Tuning WMo7N8 (Cm) to a set lattice parameter b through the pressure

The lattice parameter b of WMo7N8 (Cm) depends on the pressure. Which pressure gives 5.7214 Å, within 0.0030 Å? revPBE calculations in SIESTA are used to find out. Runs are available only at 0, 3, 6 and 9 GPa.

First run: 0 GPa, giving 5.7621 Å. So far the value is too high. The search moves to 6 GPa because pressure usually shortens the lattice parameters. Result: 5.7220 Å. This meets the target of 5.7214 Å. No further runs.